### Picking a crystal by its bulk modulus from crystals that contain carbon

Here we have 11 crystals that contain carbon, and we look for one with a bulk modulus of 84 GPa, within 6 GPa. The bulk modulus is calculated for one candidate at a time with MACE-MPA-0 in MACE.

Here is the volume per atom for each candidate, as found in earlier calculations:

| candidate | structure | volume per atom (Å³) |
|---|---|---|
| TiVC | P4/nmm | 11.545 |
| Ti6ZnAlC2 | P4/mmm | 14.140 |
| MoSi3C4 | Cm | 11.050 |
| Mn2FeC6N6 | P-31m | 13.586 |
| Ta3SiC4 | P-43m | 12.889 |
| Zr2Hf4C3N3 | Cm | 12.221 |
| GeSnPb4C4 | Imm2 | 20.394 |
| Ti4AlInC2 | P-6m2 | 14.538 |
| TaNb3P3C | R3m | 14.937 |
| Ti2Ta2CN | Pm | 13.156 |
| Si7C | P-43m | 17.331 |

Earlier results tell us something useful about crystals that contain carbon: when the volume per atom is larger, the bulk modulus is mostly lower. This guides which candidate we pick. For TiVC, the first one we try, the bulk modulus is 238 GPa. The value is above the target. We move to a larger volume per atom and pick Si7C, with 17.331 Å³, which gives 81 GPa. This crystal meets the target of 84 GPa, so no more candidates need to be checked. In total the search took two runs.